In this example, the question is which of 13 crystals of space group Pmmm that contain oxygen has a band gap of 2.5 eV, within 0.1 eV. We calculate the band gap for one candidate at a time, using LAK in VASP. Before these calculations, the crystal structures had been relaxed with PBE. The mean atomic mass of each candidate is already known, as listed in the table below.

<table>
<tr><th>candidate</th><th>mean atomic mass (u)</th></tr>
<tr><td>HfTiWMoO8</td><td>52.84</td></tr>
<tr><td>HfSiO4</td><td>45.10</td></tr>
<tr><td>Sr2Zr2Se3O3</td><td>64.26</td></tr>
<tr><td>CaCuTeO</td><td>61.81</td></tr>
<tr><td>GeSn3O8</td><td>46.40</td></tr>
<tr><td>Ir2RuWO8</td><td>66.45</td></tr>
<tr><td>HfSi2GeO8</td><td>36.27</td></tr>
<tr><td>V3WO8</td><td>38.72</td></tr>
<tr><td>Sr2Zr2Te3O3</td><td>78.85</td></tr>
<tr><td>HfSn3O8</td><td>55.22</td></tr>
<tr><td>HfTi3O8</td><td>37.51</td></tr>
<tr><td>Si2GeSnO8</td><td>31.29</td></tr>
<tr><td>Si3GeO8</td><td>23.74</td></tr>
</table>

For crystals of space group Pmmm that contain oxygen, earlier results show a common pattern: when the mean atomic mass is higher, the band gap is mostly smaller. Let's use that to pick candidates.

The first candidate is Sr2Zr2Te3O3, and its band gap comes out as 0.3 eV.

Because the result is too low, we choose HfSn3O8, whose mean atomic mass of 55.22 u is lower. Its result is 2.3 eV.

From the last two results, a linear estimate points to a mean atomic mass of roughly 52.86 u. We try HfTiWMoO8, whose mean atomic mass of 52.84 u is nearest, and obtain 0.0 eV.

The result for HfTiWMoO8 moved away from the target, against the rule of thumb. So mean atomic mass is not all that counts, and the search continues. Because the result is too low, we choose Si3GeO8, whose mean atomic mass of 23.74 u is lower. Its result is 4.7 eV.

A straight line through the last two results puts the target at a mean atomic mass of about 37.36 u. Among the crystals left, HfTi3O8 comes nearest (37.51 u), and it gives 2.3 eV.

Using a straight line through the two latest results, the estimate is a mean atomic mass of about 36.36 u. Of the candidates left, HfSi2GeO8 (36.27 u) is closest, and its result is 2.5 eV.

This is the crystal we were looking for, so the search is finished.